**A crystal with the wanted band gap among crystals of 5 elements**

Among 12 crystals of 5 elements, I looked for one with a band gap of 1.3 eV, within 0.2 eV, calculating one at a time with r2SCAN in VASP.

Earlier calculations already give the mean nearest-neighbour distance of every candidate, listed below.

\begin{tabular}{lr}
\hline
candidate & mean nearest-neighbour distance (Å) \\
\hline
Ti2WMoCN (Pmm2) & 2.04 \\
CaCu2GeSe2S2 (C2) & 2.35 \\
Si4GeSn2PbO16 (Cm) & 1.83 \\
BaAg2GeSe2S2 (Fmm2) & 2.50 \\
BaSrZrHfO6 (P4mm) & 2.24 \\
K2SrNiN6O12 (Fm-3) & 1.52 \\
Mg3ScAl3In2O12 (Cm) & 1.93 \\
ZrTiSnPbO6 (Imm2) & 2.02 \\
BaZrHfPbO6 (Pmmm) & 2.25 \\
CdAg2SnSe2S2 (Ama2) & 2.51 \\
ZnBeGeSnP4 (I-4) & 2.29 \\
AlIn3Cu2Au2Te8 (C2) & 2.65 \\
\hline
\end{tabular}

For crystals of 5 elements, previous results suggest that the mean nearest-neighbour distance and the band gap mostly move in opposite directions. Candidates with a larger mean nearest-neighbour distance should therefore have a smaller band gap, and I chose on that basis. I started with AlIn3Cu2Au2Te8, which gave 0.3 eV. That is too low, so the next candidate needed a smaller mean nearest-neighbour distance: BaAg2GeSe2S2, with 2.50 Å. It gave 0.7 eV. With the result too low, ZnBeGeSnP4 came next because of its smaller mean nearest-neighbour distance (2.29 Å). It gave 1.2 eV. That puts it within the tolerance, so I stopped the search with this crystal.